The aim was to identify which of 16 crystals that contain barium had a density of 6.630 g/cm³ within 0.200 g/cm³. Candidates were calculated one after the other with PET-MAD-S 1.6 in UPET.

The table below gives the known mean atomic mass of each candidate.

```
candidate      structure  mean atomic mass (u)
BaCaTiNbO6          P4mm                    41
Ba2ZrTiO6           P4mm                    51
Ba3Zr3Sn2C2        P-4m2                    95
BaPt2        cubic Laves                   176
BaTi2PbO6           Imm2                    54
Ba3Ti2O7            Fmm2                    52
Ba2SnO4           I4/mmm                    65
Ba4CdHgSn2          R-3m                   137
Ba2Zn3As2O2       I4/mmm                    73
Ba2CaF6            P-3m1                    48
Ba2Tl2CuO6        I4/mmm                    77
BaHgO2              R-3m                    92
Ba2Ag2BiAs         P-3m1                   129
BaPtGe             P2_13                   135
Ba3Sr2Al9            R3m                    59
Ba4Zr3TiO12       P4/mmm                    53
```

Among crystals that contain barium, a higher mean atomic mass had mostly gone with a higher density in earlier results, and this was used to select the next candidate.

The search started with Ba3Sr2Al9 and obtained 3.651 g/cm³.

The value lay below the target, and the search moved to a higher mean atomic mass. The candidate Ba2Ag2BiAs, with a mean atomic mass of 129 u, gave 7.007 g/cm³.

To lower the result, we selected BaHgO2, whose mean atomic mass of 92 u was lower, and obtained 6.440 g/cm³.

This value fell within the tolerance, so the crystal was accepted and the search was concluded.